For Si3Ge3N8 (R3), the question was which biaxial strain in the (0001) plane would bring the minimum direct gap to 3.29 eV, within 0.03 eV. Runs with PBEsol in SIESTA 5.4.2 were made to settle it. Runs could be carried out only at -1.5, -0.75, 0, +0.75 and +1.5 %, so the search was restricted to these settings.

At 0 %, the first calculation gave 3.17 eV. Too low, but one run alone did not reveal which way to move. A run at +0.75 % followed and gave 3.01 eV. From the last two runs, a linear estimate put the target at about −0.56 %. The nearest setting we could use was −0.75 %. It gave 3.29 eV. With the result inside the tolerance around the target of 3.29 eV, the search finished after three runs.